Which of 8 crystals of space group Pm that contain carbon has a shear modulus of 51 GPa, within 5 GPa? Candidates are calculated one at a time, using PET-OMAD-S in UPET 0.3.1. The formation energy of every candidate is known from earlier calculations. It is listed below.

| candidate | formation energy (eV/atom) |
|---|---|
| SiSnPbC | 0.869 |
| TaNbC2 | −0.163 |
| Hf4Ti2C3N3 | −1.501 |
| Si4GeSn2C5 | 0.203 |
| ZrSi7C8 | −0.138 |
| ScRh6Te2C2 | −0.143 |
| Zr3Hf5C2N6 | −1.746 |
| Hf2Ta3V3C8 | −0.663 |

Earlier results for crystals of space group Pm that contain carbon show a trend. Those with a higher formation energy mostly have a lower shear modulus. This guides the choice.

Candidate one is Hf4Ti2C3N3. Result: 170 GPa. Too high. ZrSi7C8, with a higher formation energy of −0.138 eV/atom, comes next. It yields 118 GPa. The value lies above the target. A candidate with a higher formation energy is needed. SiSnPbC, at 0.869 eV/atom, gives 32 GPa. The result falls short of the target. So the search moves to a lower formation energy, picking Si4GeSn2C5 (0.203 eV/atom). The result is 104 GPa. The search ends without a match. Based on the results so far and the rule that guided the search, the wanted crystal should have a formation energy between 0.203 eV/atom and 0.869 eV/atom. No untried candidate falls in that range. The closest result was that of SiSnPbC, at 32 GPa.